Screening crystals that contain strontium for a chosen formation energy

The aim was to find, among 13 crystals that contain strontium, one whose formation energy is -1.47 eV/atom to within 0.09 eV/atom. I used MACE-MPA-0 in MACE 0.3.16 and calculated one candidate at a time. The following table shows, for every candidate, the volume per atom known from earlier calculations.

```
candidate	structure	volume per atom (Å³)
SrGe2PbO6	Fm-3m	11.771
KSrNbPO6	F-43m	11.414
Sr4GeTe4Se	R3m	34.500
SrCuSO	Pmmm	18.501
Sr4MgTi3O10	I-4m2	13.706
SrAl2B2Se7	R32	31.419
Sr2TaAlTe6	C2/m	31.937
SrCuSnO4	I4mm	12.967
Ba2SrZr3O9	Cmmm	15.205
Sr2ZrHfS2O4	I4/m	17.080
SrSc2PbO6	R32	13.633
SrPd4Pt	Cmmm	19.235
SrRhPbO4	I4mm	14.390
```

Among crystals that contain strontium, earlier results show that those with a larger volume per atom mostly have a higher formation energy. I used this to guide the choice. For the first candidate, Sr4MgTi3O10, the formation energy is -2.92 eV/atom. Too low, so I looked for a larger volume per atom and took SrAl2B2Se7 (31.419 Å³). The result is -0.60 eV/atom. The result lies above the target, so the next candidate was SrPd4Pt, with a smaller volume per atom of 19.235 Å³. Its result is -0.42 eV/atom. The rule of thumb failed for SrPd4Pt, whose result moved away from the target. The volume per atom is not the only factor, so I went on with the search. Since the result is too high, the next candidate has a smaller volume per atom. I chose SrRhPbO4 (14.390 Å³), which gives -1.55 eV/atom. This crystal meets the target of -1.47 eV/atom, and I ended the search here.